# Search over biaxial strain in its plane for a target work function in TaMoSe4 (single layer)

The question was at which biaxial strain in its plane the work function of TaMoSe4 (single layer) reaches 5.412 eV, within 0.006 eV. We answered it with PBEsol calculations in VASP. Runs were only possible at -2.4, -1.2, 0, +1.2 and +2.4 %.

We started at 0 %, which gave 5.455 eV. The value was above the target. Since the direction was not yet known, we tried +1.2 % next and got 5.488 eV. A linear estimate from the last two runs gave about −1.6 %. At −1.2 %, the nearest available setting, the result was 5.425 eV. Still short of the target, though moving the right way. We went on to −2.4 %, which gave 5.411 eV. With that, the target was met and the search was closed.

For reference, all runs are given below in the order in which they were performed.

| strain (%) | work function (eV) |
|---|---|
| 0 | 5.455 |
| 1.2 | 5.488 |
| −1.2 | 5.425 |
| −2.4 | 5.411 |